At what pressure does the volume per atom of HfTi7Si7Ge (Pm) come to 14.924 Å³? A result within 0.020 Å³ is accepted, and each run is made with r2SCAN in VASP 6.6.1. Calculations can be carried out at the following settings only: 0, 1.5, 3 and 4.5 GPa.

The search is begun at 0 GPa, where 15.201 Å³ is found. The next setting is fixed by the observation that pressure lowers the volume per atom. As the present value is too high, the run is made at 3 GPa. It gives 14.916 Å³.

The result agrees with the target within the tolerance, so the search is stopped after two runs. By interpolation between the runs, a value of exactly 14.924 Å³ is estimated at approximately 2.92 GPa.